A crystal with a minimum direct gap of 1.8 eV, within 0.1 eV, is sought among 10 crystals that contain gallium. One candidate at a time is calculated with PBE in VASP 6.6.1. Before these calculations, the structures were relaxed with PBEsol. Below, each candidate is listed with its known mean atomic mass.

```
candidate    structure  mean atomic mass (u)
AgGaS2           I-42d                  60.4
Al2GaInP4          R3m                  45.3
GaAlN2             R3m                  31.2
AlGa7P8          P-4m2                  47.7
YSc2GaN4        I4/mmm                  38.1
ScGaP2O8           P-4                  25.4
GaN        zinc blende                  41.9
Y2Al5GaN8       P4/mmm                  30.9
AlGa3P4             Cm                  45.0
ScGaN2             R3m                  35.7
```

Earlier results are available for crystals that contain gallium. They show that the minimum direct gap mostly falls as the mean atomic mass rises, so a higher mean atomic mass points to a smaller minimum direct gap. This guides the selection. For ScGaP2O8, the first candidate, the minimum direct gap is 5.0 eV. The result is above the target. A higher mean atomic mass is chosen next: AlGa7P8, with 47.7 u, which gives 1.6 eV. Drawing a straight line through the last two results gives a mean atomic mass near 46.4 u. Al2GaInP4, with a mean atomic mass of 45.3 u, is the nearest candidate left and yields 1.4 eV. The result for Al2GaInP4 moved away from the target, against the rule of thumb. The mean atomic mass is therefore not all that counts. Since the value is too low, GaN is taken next for its lower mean atomic mass of 41.9 u. The result is 1.8 eV. This value is within the tolerance. The search ends with this crystal, after four runs.